**Determination of the share of Ga replaced by In that gave AlGa4As4P (Imm2) the wanted lattice parameter b**

The task was to find the share of Ga replaced by In at which the lattice parameter b of AlGa4As4P (Imm2) reached 19.9364 Å, within 0.0700 Å. This was determined with r2SCAN calculations in VASP 6.6.1. No runs could be made outside the settings 0, 25, 50, 75 and 100 %.

The first run, at 25 %, gave 20.2183 Å. The first value was above the target. A probe at 0 % was made next and yielded 19.8940 Å. The tolerance was met, and the search ended here.